# Search among sheets that contain titanium for a given energy above the bulk

The question is which of 11 sheets that contain titanium reaches an energy above the bulk of 0.39 J/m² to within 0.01 J/m². Candidates are calculated one after another with LDA in SIESTA. The candidates and their mean nearest-neighbour distance, as obtained in earlier calculations, are set out below.

| candidate | form | mean nearest-neighbour distance (Å) |
|---|---|---|
| ZrTiTe4 | 3 layers | 2.78 |
| ZrTiTe2Se2 | 2 layers | 2.64 |
| HfTiTe2Se2 | 2 layers | 2.63 |
| TiBrO | 2 layers | 2.15 |
| TiPtTe2Se2 | 3 layers | 2.54 |
| Ti2Tl2AsPSe10 | single layer | 2.43 |
| TiSnSe2S2 | 2 layers | 2.50 |
| TiGePTe2 | 3 layers | 2.65 |
| TiSeS | 4 layers | 2.44 |
| HfTiAs2Br2 | single layer | 2.56 |
| TiSnSe3S | 3 layers | 2.53 |

Within sheets that contain titanium, the mean nearest-neighbour distance and the energy above the bulk have so far tended to rise together, those with a larger mean nearest-neighbour distance mostly having a higher energy above the bulk. This informs the selection.

Candidate 1: TiSnSe3S. Result: 0.27 J/m². Below target. Next: ZrTiTe4, larger mean nearest-neighbour distance (2.78 Å). Result: 0.44 J/m². Estimate (straight line through the last two results): mean nearest-neighbour distance about 2.71 Å. Nearest remaining: TiGePTe2 (2.65 Å). Result: 0.39 J/m². This crystal meets the target of 0.39 J/m², which concludes the search after three runs.